## Solution: tuning the band gap of NaLuO2 (I4_1/amd) through the biaxial strain in the (001) plane

I search for the biaxial strain in the (001) plane at which the band gap of NaLuO2 (I4_1/amd) comes to 4.251 eV, accepting a deviation of 0.009 eV. Each run is a PBE+D3(BJ) calculation in Quantum ESPRESSO 7.5. The geometries come from a prior relaxation with PBE. Runs are only possible at 0, +0.75, +1.5 and +2.25 %.

At 0 % I obtain 4.280 eV. Starting from the extreme setting gave a value that is too high, so I move inward to +1.5 %. The result is 4.169 eV. I choose +0.75 %, which lies between 0 % and +1.5 %, because the target lies between their results. This gives 4.233 eV. No setting meets the tolerance. 0 % and +0.75 % are neighbours and bracket the target of 4.251 eV, yet both miss it. I take +0.75 % as the closest, with 4.233 eV, and note that linear interpolation puts the target at about +0.46 %.